Candidates among crystals that contain tin for a required longitudinal speed of sound

For 10 crystals that contain tin, the longitudinal speed of sound is computed one by one with r2SCAN using the unnamed plane-wave code, until a value of 4.10 km/s within 0.20 km/s is found.

The table below lists the candidates together with their mean nearest-neighbour distance, as obtained in earlier calculations.

\begin{tabular}{lrr}
\hline
candidate & structure & mean nearest-neighbour distance (Å) \\
\hline
SiSn5 & P-3m1 & 2.721 \\
Ge3Sn2C & Imm2 & 2.235 \\
SiSn & rock salt & 2.808 \\
ZnCdSn2As2P2 & P1 & 2.470 \\
SnSiO4 & P-42\_1m & 1.829 \\
SiGeSn2O8 & P2/m & 1.876 \\
Si7SnC8 & F-43m & 1.901 \\
SiSn & C2/m & 2.481 \\
Ni2CuSn3 & R-3c & 2.544 \\
ZnAg2SnS4 & I-4 & 2.402 \\
\hline
\end{tabular}

In earlier results for crystals that contain tin, the mean nearest-neighbour distance and the longitudinal speed of sound mostly change in opposite directions: a larger mean nearest-neighbour distance is accompanied by a lower longitudinal speed of sound. The choice of candidates follows this trend.

The search is begun with ZnCdSn2As2P2, for which 4.59 km/s is obtained. Since the result is too high, a larger mean nearest-neighbour distance is required. The candidate Ni2CuSn3 (2.544 Å) gives 4.59 km/s. Too high a value calls for a larger mean nearest-neighbour distance, and SiSn5, with 2.721 Å, is calculated next, yielding 4.03 km/s. This is the crystal that was sought, and the search ends after three runs.